## Screening crystals with the zinc-blende structure for a given band gap

Sought: a crystal among 9 crystals with the zinc-blende structure with a band gap of 1.16 eV, to within 0.07 eV. Calculations use PBEsol+D3 in GPAW 26.7.0, one candidate after another. Before these calculations, all structures had been relaxed with PBEsol. Already available for each candidate is its mean atomic mass, as follows.

| candidate | mean atomic mass (u) |
|---|---|
| MgSe | 52 |
| BeSe | 44 |
| GaN | 42 |
| BeTe | 68 |
| BAs | 43 |
| AlP | 29 |
| SiC | 20 |
| BP | 21 |
| ZnS | 49 |

For crystals with the zinc-blende structure, earlier results show that the band gap is mostly larger when the mean atomic mass is higher, so the next candidate is chosen with that in mind.

The first candidate is MgSe, and its band gap comes out as 2.43 eV. Since the value is too high, AlP follows, with its lower mean atomic mass of 29 u. The result is 1.48 eV. A linear estimate puts the target near a mean atomic mass of 21 u, so BP, the nearest remaining at 21 u, comes next. The result is 1.11 eV. Its result matches the target of 1.16 eV within the tolerance, and the search stops after three runs.